Which of 12 crystals of space group P4/mmm has a density of 4.45 g/cm³, within 0.30 g/cm³, is determined with PBEsol in GPAW, the density being calculated for one candidate at a time. The mean atomic mass of each candidate is already known and is listed below.

\begin{tabular}{lr}
\hline
candidate & mean atomic mass (u) \\
\hline
FePb2BiO6 & 78 \\
FePt & 125 \\
Co2CuMo & 69 \\
Sr2TaBiO6 & 66 \\
TiVSi2 & 39 \\
Sc6SnB2Sb & 53 \\
Ti2RuMo & 73 \\
CaTi2PbO6 & 44 \\
CsSnIBrCl & 99 \\
Al5CuW2 & 71 \\
TaPtSi2 & 108 \\
NiRuSi2 & 54 \\
\hline
\end{tabular}

Earlier results for crystals of space group P4/mmm show that a higher mean atomic mass mostly goes with a higher density. This is used to guide the choice. As the first candidate, FePb2BiO6 is calculated, and its density comes out as 9.47 g/cm³. Too high a value is obtained, so the search moves to a lower mean atomic mass. For TiVSi2, with 39 u, the result is 4.26 g/cm³. This crystal is therefore the one sought, and the search is ended.